This study addressed the biaxial strain in the (001) plane required for a minimum direct gap of 4.75 eV in La2NCl3 (Ibam), within 0.01 eV. The minimum direct gap was calculated with HSE06@PBE using GPAW. Structural relaxation had been performed beforehand with PBEsol. Only the settings -0.5, 0, +0.5 and +1 % were available for the calculations.

The first run, at 0 %, gave 4.70 eV. The result fell short of the target. Since one run could not indicate the direction, a further run followed at +1 %, which gave 4.79 eV. Drawing a straight line through the last two points gave an estimate of about +0.56 %. The nearest available setting was +0.5 %, which gave 4.75 eV. This met the target of 4.75 eV within the tolerance, completing the search after three runs.